Among 10 crystals that contain oxygen, you look for a median optical transition energy of 4.77 eV, with a tolerance of 0.06 eV. The calculations run one by one in GPAW 26.7.0 with PBEsol. The following table shows, for each candidate, the band gap that earlier calculations report.

```
candidate	structure	band gap (eV)
Ta2MoO8	Cmm2	1.230
TaAlPb2O6	P4/mmm	1.389
HfSnPb2O6	P4/mmm	2.385
TiNiO3	R-3	0.800
KNbO3	R3m	2.339
ZrGeO3	cubic perovskite	1.399
SrCaTi2O6	P4/mmm	1.877
AlAgO2	R-3m	1.507
ScTaSn2O6	Fm-3m	1.770
BaO	NiAs type	2.341
```

We pick candidates with a simple rule that holds for crystals that contain oxygen: a larger band gap usually comes with a higher median optical transition energy. KNbO3 comes first, with a median optical transition energy of 5.74 eV. The value is too high. Next is ScTaSn2O6, whose band gap of 1.770 eV is smaller, and the result is 5.01 eV. A straight line through the last two results puts the target at a band gap of about 1.583 eV. Of the candidates left, AlAgO2 comes nearest with 1.507 eV, and it gives 4.76 eV. The value is close enough to 4.77 eV, so this crystal is the answer.